Target: a volume per atom of 13.734 Å³ for CdCN2 (R-3m), give or take 0.050 Å³. The setting to find is the share of Cd replaced by Hg. Calculations are done with PET-OMat-S in UPET. The available settings are 0, 33.3, 66.7 and 100 %. There are no runs at any other setting.

The first run is at 33.3 % and gives 14.087 Å³.

100 % next, since the result is too high and a single run shows no direction. It gives 14.789 Å³.

That step went the wrong way, so next is 0 %, on the other side. It gives 13.724 Å³.

That meets the target of 13.734 Å³ within the tolerance, which ends the search.